### Tuning the mean nearest-neighbour distance of BP (wurtzite) by share of P replaced by As

At which share of P replaced by As does the mean nearest-neighbour distance of BP (wurtzite) come to 1.965 Å? The answer is found by calculations with MS-B86bl in VASP. A deviation of up to 0.005 Å is accepted. Runs are possible only at the following settings: 0, 25, 50, 75 and 100 %.

The starting setting is 25 %. The calculated value there is 1.976 Å. The target is lower than this result. A second point is needed to find the direction. At 50 %, the value is 1.994 Å.

A straight line through the last two runs reaches the target at about 10 %. The nearest available setting is 0 %. The run at 0 % gives 1.964 Å. This value lies within the tolerance. The search is complete after three runs.